Which of 11 crystals of space group R3 has a band gap of 4.02 eV, within 0.20 eV? Calculations in VASP 6.6.1 with HSE06 answer this, one candidate after another. The crystal structures had been relaxed beforehand with a different method, LDA. The table below lists the mean atomic mass of each candidate. These values are already known.

| candidate | mean atomic mass (u) |
|---|---|
| ScGaIn2O6 | 44.0 |
| ScAlGa2Se6 | 68.5 |
| Sc2TiGeO6 | 30.6 |
| AlIn3O6 | 46.7 |
| MgZnGe2O6 | 33.1 |
| YSc2AlO6 | 30.2 |
| ScAl2GaO6 | 26.5 |
| ScAlGaInO6 | 35.2 |
| SrSc2TiO6 | 32.1 |
| TiPbBi2O6 | 76.9 |
| AlGa2InO6 | 37.7 |

Within crystals of space group R3, crystals with a higher mean atomic mass mostly show a smaller band gap. This comes from earlier results. It guides which candidate we try. First, ScAl2GaO6 is calculated. Its band gap is 6.61 eV. This is above the target. A higher mean atomic mass should help. AlIn3O6 has a mean atomic mass of 46.7 u, and its result is 3.66 eV. A straight line through the last two results puts the target at a mean atomic mass of about 44.2 u. Among the remaining candidates, ScGaIn2O6 comes nearest, at 44.0 u. It gives 4.25 eV. The search ends here without a match. The results so far, together with the rule that guided the search, place the wanted mean atomic mass between 44.0 u and 46.7 u. None of the untried candidates has a mean atomic mass in that range. The closest result was that of ScGaIn2O6, at 4.25 eV.